## Screening crystals that contain gold for a target Fermi velocity

Search among 11 crystals that contain gold for a Fermi velocity of 6.27 ×10⁵ m/s, tolerance 0.30 ×10⁵ m/s. Method: LDA in Quantum ESPRESSO, one candidate per run. The input structures had already been relaxed using r2SCAN. The search starts from the known mean atomic mass of each crystal, listed here.

| candidate | structure | mean atomic mass (u) |
|---|---|---|
| LaAu | Cmcm | 167.94 |
| AgAu3 | Pmm2 | 174.69 |
| GaAuSe2 | P-3m1 | 106.16 |
| CoAuSn2 | P-3m1 | 123.33 |
| Au3Pd | Pmm2 | 174.33 |
| InAu3 | Pmm2 | 176.43 |
| NiAuO2 | R-3m | 71.92 |
| GaAuTe2 | P-3m1 | 130.47 |
| YNbCoAu | Amm2 | 109.43 |
| GaAuS2 | P-3m1 | 82.70 |
| CuAu3 | Pmm2 | 163.61 |

The choice follows a trend seen in earlier results. For crystals that contain gold, those with a higher mean atomic mass mostly have a higher Fermi velocity.

The first run is on Au3Pd. It gives 8.53 ×10⁵ m/s. Too high. We choose GaAuTe2, with a lower mean atomic mass of 130.47 u. It gives 7.19 ×10⁵ m/s. A linear estimate puts the target at about 100.36 u in mean atomic mass. The nearest candidate left is GaAuSe2, with 106.16 u. Result: 5.78 ×10⁵ m/s. The last two results, on a straight line, point to a mean atomic mass of about 114.61 u. YNbCoAu (109.43 u) is nearest and gives 3.42 ×10⁵ m/s. For YNbCoAu the result moved away from the target. The mean atomic mass is a rough guide only. We continue. Since the result is below target, CoAuSn2 is chosen for its higher mean atomic mass of 123.33 u. It gives 6.15 ×10⁵ m/s. This is the crystal in question, and the search is done.